Question: which of 16 crystals that contain gallium has an effective electron mass of 0.280 mₑ, within 0.020 mₑ? The effective electron mass is calculated one candidate at a time with vdW-DF-C09 in SIESTA. From earlier calculations, the minimum direct gap of each candidate is known:

| candidate | minimum direct gap (eV) |
|---|---|
| Ga7As3P4 (R3m) | 0.866 |
| NaGaSe2 (R-3m) | 0.935 |
| AgGaS2 (I-42d) | 1.046 |
| GaN (wurtzite) | 1.786 |
| GaBP2 (P3m1) | 0.987 |
| GaB3PN3 (Cm) | 1.242 |
| Al2GaInO6 (P-3m1) | 2.612 |
| Ga5As2P3 (R3m) | 0.872 |
| ScGaO3 (R3c) | 3.722 |
| Lu2GaInO6 (P-3m1) | 0.992 |
| Ga2TeSe (P6_3mc) | 0.350 |
| GaBP2 (R3m) | 1.198 |
| LaGaO3 (cubic perovskite) | 3.566 |
| YGaO3 (cubic perovskite) | 3.410 |
| LuGaO3 (cubic perovskite) | 3.736 |
| Ga2O3 (P3_121) | 1.370 |

In earlier results for crystals that contain gallium, minimum direct gap and effective electron mass mostly rise together: a larger minimum direct gap goes with a larger effective electron mass. The next candidate is chosen on that basis. The first candidate is AgGaS2. Its effective electron mass comes out as 0.139 mₑ. To bring the value up, GaN is chosen for its larger minimum direct gap (1.786 eV). Result: 0.155 mₑ. The result is too low. Moving to a larger minimum direct gap, YGaO3 at 3.410 eV gives 0.479 mₑ. A linear estimate puts the target at a minimum direct gap of about 2.413 eV. Al2GaInO6 comes nearest with 2.612 eV and yields 0.276 mₑ. This crystal meets the target within the tolerance. The search stops here.